**Finding the right share of Cd replaced by Zn for the density of MgCdSeS (P3m1)**

At what share of Cd replaced by Zn does the density of MgCdSeS (P3m1) reach 3.934 g/cm³, within 0.020 g/cm³? Calculations with SevenNet-l3i5+D3(BJ) in SevenNet answer the question. Runs were possible at a fixed set of values, namely 0, 33.3, 66.7 and 100 %.

We start at 66.7 %. The result is 3.824 g/cm³.

Too low, then. One point alone does not reveal the direction, so the next run is at 33.3 %. It returns 3.942 g/cm³.

It lies within the tolerance of the target. No further run is needed.

Interpolation between the runs suggests that 35.6 % would give exactly 3.934 g/cm³.